This search aims to identify, among 11 crystals of three elements, one whose band gap equals 3.215 eV within 0.200 eV. The band gap of each candidate is computed individually with PBE in Quantum ESPRESSO. The crystal structures had been relaxed with PBEsol beforehand.

The candidates are listed below together with their mean atomic mass, which is known in advance.

| candidate | structure | mean atomic mass (u) |
|---|---|---|
| LaY3O6 | Cm | 50 |
| MgSiO3 | R-3 | 20 |
| Ba3Zr2O7 | I4/mmm | 59 |
| LaNiO3 | R-3c | 49 |
| CaCdPb | P-62m | 120 |
| CaPbF4 | R-3m | 54 |
| GaInSb2 | P3m1 | 107 |
| Hf3SnO8 | P3m1 | 65 |
| Al2PN | Cm | 25 |
| HfTaB4 | Immm | 67 |
| TaIrO4 | P2_1/c | 73 |

The choice of the next candidate is guided by earlier results for crystals of three elements, in which a higher mean atomic mass is mostly accompanied by a smaller band gap.

1. The first crystal taken up is MgSiO3, and its band gap is found to be 6.155 eV.
2. The result lies above the target. Moving to a higher mean atomic mass, the next candidate is Ba3Zr2O7 (59 u), which gives 3.217 eV.

This lies within the tolerance, and the crystal is accordingly the one being looked for.